## Search over pressure for a target minimum direct gap of H4C8N (P-1)

The question here is at which pressure the minimum direct gap of H4C8N (P-1) comes within 0.1 eV of 2.5 eV. I answered it with DD-r2SCANH calculations in VASP 6.6.1. The crystal structures come from an earlier relaxation with r2SCAN+D3(BJ). Calculations are possible at 0, 1, 2 and 3 GPa only, and at no other setting.

At 1 GPa, the first run gives 2.8 eV. Too high, but from one run alone I could not tell which way to move. A second run at 0 GPa gives 3.1 eV.

Taking the last two runs and joining them by a straight line gives about 2.0 GPa for the target. Running 2 GPa, the closest available, gives 2.7 eV. Drawing a straight line through the last two points puts the target at about 3.0 GPa. At 3 GPa, the closest available setting, the result is 2.5 eV. That result lies close enough to the target of 2.5 eV, and the search stops after four runs.